The task is to find, among 10 crystals of space group R3m, one with a mean nearest-neighbour distance of 2.632 Å to within 0.030 Å. Candidates are calculated one by one with PBEsol in GPAW. The candidates and their known mean atomic masses are listed here.

| candidate | mean atomic mass (u) |
|---|---|
| AgBiTe2 | 143.0 |
| AlBP2 | 24.9 |
| Mn2Pt2SnSb | 123.4 |
| AlBiO3 | 56.8 |
| CoNiMoSi3 | 49.6 |
| MgHgAsBr | 94.9 |
| Sc2Ni2SnTe | 75.6 |
| CdCoTe2 | 106.6 |
| LiAsSe2 | 60.0 |
| GaInAsN | 68.4 |

Among crystals of space group R3m, a higher mean atomic mass has mostly gone with a larger mean nearest-neighbour distance in earlier results, and the choice is guided by this.

The first calculation, for CdCoTe2, yields 2.548 Å. The result falls short of the target. The next candidate is therefore Mn2Pt2SnSb, whose mean atomic mass is higher at 123.4 u, and it yields 2.638 Å. That result is within the tolerance, and this crystal is therefore the one sought.